Electron affinity of films with (110) faces: search for a target value

To find which of 14 films with (110) faces has an electron affinity of 2.13 eV within 0.10 eV, candidates are calculated singly with PBE in GPAW 26.7.0. Before these calculations, all structures had been relaxed with PBEsol.

For each candidate, the band gap is known from earlier calculations:

```
candidate      crystal structure                     film  band gap (eV)
PtSnS4(110)                 Imma                   10.2 Å            0.6
BaSrS2(110)                    –   8 Å, Ba at the surface            2.1
ZrHfO4(110)               I4_1/a                    7.1 Å            3.5
AlP(110)             zinc blende                    3.9 Å            2.3
ZnSnP2(110)                I-42d                    6.0 Å            0.2
SiC(110)             zinc blende          9.2 Å, H-capped            2.0
Li3Sb(110)                 Fm-3m                    4.6 Å            0.5
SnS2(110)                  I-42d                   12.2 Å            1.5
NaBr(110)              rock salt                   16.7 Å            3.7
Pb3TeSe2(110)             I4/mmm                   12.5 Å            0.7
Na2PS3(110)                 C2/m                   16.7 Å            2.8
Si3SeO5(110)                   –  11 Å, Se at the surface            2.7
InCuSe2(110)               I-42d                    6.1 Å            0.7
AlCuTe2(110)               I-42d                    4.2 Å            1.8
```

The choice among films with (110) faces is guided by earlier results. Within films with (110) faces, a larger band gap mostly comes with a smaller electron affinity.

The search starts with InCuSe2(110), which gives 4.21 eV. The result exceeds the target. Na2PS3(110), whose band gap is larger at 2.8 eV, follows and gives 2.16 eV. This crystal satisfies the target, and no further candidates are needed.